Goal: the pressure at which the effective electron mass of ZnSn3O4 (P4mm) reaches 0.43 mₑ, within 0.01 mₑ. Calculations with rVV10 in the unnamed code answer this. The available settings are limited to 1.5, 3, 4.5 and 6 GPa.

At 4.5 GPa, the first run gives 0.46 mₑ.
Too high. One point gives no direction, so the second run is at 3 GPa, giving 0.51 mₑ.
The last two runs, joined by a straight line, point to about 5.4 GPa. The nearest setting available is 6 GPa, which gives 0.43 mₑ.
That lies within tolerance of the target of 0.43 mₑ. The search ends after three runs.